For Sc5InN6 (C2/m), the question was at which share of Sc replaced by Al its band gap would equal 1.7 eV, to within 0.1 eV. Runs with PBE in VASP were made to answer it. Runs were possible at 0, 20, 60, 80 and 100 % and at no intermediate or further settings.

Starting at 0 %, the first result was 0.7 eV.
At the outermost setting the value was too low. This left the settings on one side only, and of these 60 % was taken next. It gave 1.7 eV.
The search was therefore finished, having reached 1.7 eV within the tolerance.